Among 10 crystals of space group Amm2 that contain oxygen, we look for a volume per atom of 13.469 Å³, allowing a tolerance of 0.300 Å³. The volume per atom is computed with r2SCAN in VASP, one candidate at a time.

The following table gives the mean atomic mass, which is known for all candidates.

```
candidate,mean atomic mass (u)
Ba2NbBiO6,67.3
KYSn2O6,46.1
Sr2NbBiO6,57.3
Ba3HfTi2O9,55.3
Ba2Zr4SnPbO12,57.9
Ca2NbBiO6,47.8
ScTaPb2O6,73.6
ZrHfSi2O8,37.8
ZrSiGe2O6,36.1
ZnCdW4O10,67.1
```

Earlier results for crystals of space group Amm2 that contain oxygen show that those with a higher mean atomic mass mostly have a larger volume per atom. This tendency guides the choice among the candidates.

The first candidate is Sr2NbBiO6, with a volume per atom of 23.093 Å³. Because this is too high, the search moves to ZrSiGe2O6, a crystal with a lower mean atomic mass of 36.1 u. Its result is 12.740 Å³. From the last two results, a linear estimate suggests a mean atomic mass of about 37.6 u. We therefore calculate ZrHfSi2O8, whose mean atomic mass of 37.8 u is the closest left, and obtain 11.132 Å³. Against the expected trend, ZrHfSi2O8 moves the result away from the target, which shows that the mean atomic mass is not all that counts. We continue the search. With the result below the target, we continue with KYSn2O6, whose mean atomic mass is higher at 46.1 u. It gives 13.250 Å³. With this result, the crystal sought has been found, after four runs in total.